Among 11 crystals that contain gallium, I look for a bulk modulus of 199 GPa within 6 GPa. Each candidate is calculated in turn with PBEsol in the unnamed code. For each candidate, earlier calculations provide the formation energy, which I list below.

| candidate | formation energy (eV/atom) |
|---|---|
| Ga2CuPS2 (I-4m2) | -0.5339 |
| AlGaIn2SbAs3 (Pm) | -0.1923 |
| GaCuHg2Se4 (I-4) | -0.3319 |
| Sc3AlGa2N6 (C2/m) | -1.1943 |
| Al4Ga2Sb3AsP2 (Pm) | -0.2288 |
| Sc2GaInO6 (R3) | -2.6655 |
| Al5GaN6 (P3m1) | -1.3215 |
| La2GaIn (P4/mmm) | -0.5407 |
| Al2GaN3 (P3m1) | -1.1725 |
| GaAgSe2 (I-42d) | -0.4119 |
| LiGaSe2 (I-42d) | -0.8862 |

Among crystals that contain gallium, a higher formation energy has mostly gone with a lower bulk modulus in earlier results, and I rely on this to choose among the candidates.

I begin with Ga2CuPS2 and find a bulk modulus of 86 GPa. With the result below the target, I move to Al5GaN6, whose formation energy of -1.3215 eV/atom is lower. The calculation gives 199 GPa. I therefore take this crystal as the one I was looking for, since its result meets the target within the tolerance. In total I made two runs.